Calculations with SevenNet-0 in SevenNet are used to identify which of 16 crystals that contain nitrogen has a mean nearest-neighbour distance of 2.079 Å, within 0.010 Å. The candidates are treated one at a time. The table below lists the candidates together with their mean atomic masses, which are already known.

\begin{tabular}{lrr}
\hline
candidate & structure & mean atomic mass (u) \\
\hline
ZrMoN2 & P4/nmm & 54 \\
CdGeAsN & P3m1 & 68 \\
RuMoN2 & R-3m & 56 \\
Nb2CrWN4 & P-3m1 & 60 \\
TaNbN & P4/nmm & 96 \\
Ti2N & CdI2 type & 37 \\
GaAlN2 & R-3m & 31 \\
TiW2N3 & P-6m2 & 76 \\
YSc6InN8 & C2/m & 37 \\
Sc5BN6 & P3m1 & 27 \\
YAlN2 & R3m & 36 \\
Zr2Hf2NbN5 & R3m & 70 \\
AlGaB2N4 & Cm & 22 \\
In2PN & R3m & 69 \\
MgZnIN & R3m & 58 \\
YSc2In2N5 & Cm & 48 \\
\hline
\end{tabular}

Among crystals that contain nitrogen, a higher mean atomic mass has mostly gone with a larger mean nearest-neighbour distance in earlier results, and the search makes use of this.

The first crystal calculated is YSc2In2N5, with the result 2.286 Å.

With the value too high, Sc5BN6 is chosen next for its lower mean atomic mass of 27 u. Its result is 1.977 Å.

A straight line through the last two results puts the target at a mean atomic mass of about 34 u. Of the remaining candidates, YAlN2 comes nearest (36 u), and it gives 2.010 Å.

The result lies below the target. Moving to a higher mean atomic mass, the next candidate is Ti2N, at 37 u, and it gives 2.083 Å.

Having reached the target after four runs, the search ends with this crystal.